The question is at which pressure the lattice parameter c of Zr3HfO8 (P4/mmm) reaches 10.0793 Å, within 0.0040 Å. Calculations with r2SCAN in VASP are used to answer it. The accessible settings are limited to 0, 1.5, 3, 4.5 and 6 GPa.

The search begins at 0 GPa, which yields 10.1555 Å.

The value so far is too high. It is known that pressure usually shortens the lattice parameters. The next run therefore uses 3 GPa, which gives 10.1178 Å.

Fitting a straight line through the last two runs suggests about 6.1 GPa. At 6 GPa, the nearest available setting, the value is 10.0818 Å.

This lies within the tolerance of the target, and the search ends.